Matching a required minimum direct gap within a set of crystals that contain cadmium

This record addresses the following question: which of 12 crystals that contain cadmium has a minimum direct gap of 1.11 eV, within 0.04 eV? The minimum direct gap is calculated for one candidate at a time with PBE in PySCF. The crystal structures were relaxed beforehand with PBEsol. Listed below is the mean atomic mass of each candidate, which is known beforehand.

```
candidate	structure	mean atomic mass (u)
CdS	rock salt	72.2
CdZnS2	P-4m2	60.5
CdPb3Te4	R-3m	155.6
Zn3CdTe4	P-4m2	102.4
Cd3HgTe4	Cm	131.0
CdS	NiAs type	72.2
Cd5Te3Se2	I-4m2	110.3
CdS	wurtzite	72.2
CdS	zinc blende	72.2
AlCd2AgS4	Pmn2_1	61.0
ZnCdSeS	Pmm2	72.2
CdPbSeS	R3m	107.7
```

The search draws on a tendency seen in earlier results for crystals that contain cadmium, where those with a higher mean atomic mass mostly have a smaller minimum direct gap. CdPb3Te4 is taken first. Its minimum direct gap comes out as 0.72 eV. This result is too low. A crystal with a lower mean atomic mass is therefore next. This is Cd3HgTe4, with a mean atomic mass of 131.0 u. It gives 0.33 eV. Contrary to the tendency assumed, Cd3HgTe4 gives a result further from the target. Other factors besides the mean atomic mass evidently play a part. Since the result is below target, CdS (rock salt) is chosen for its lower mean atomic mass of 72.2 u. It gives 1.90 eV. On a straight line through the last two points, the target corresponds to a mean atomic mass of approximately 101.8 u. The nearest remaining crystal, Zn3CdTe4 (102.4 u), gives 1.09 eV. With this result the target of 1.11 eV is met within the tolerance, and this crystal is therefore the answer.